**Finding the biaxial strain in the (100) plane at which Ge2SiN4 (I-42d) reaches a target volume per atom**

Target: a volume per atom of 10.57 Å³ for Ge2SiN4 (I-42d), with a tolerance of 0.01 Å³. We vary the biaxial strain in the (100) plane and calculate each case with PET-OMAD-S in UPET. Any run has to use one of -2.25, -1.5, -0.75 and 0 %. Settings in between are not available.

At 0 % the result is 10.71 Å³.
The current value is too high, and stretching a crystal usually gives it more volume. So the next run uses -1.5 %. The result is 10.57 Å³.
That lands within the tolerance around the target 10.57 Å³, and we stop.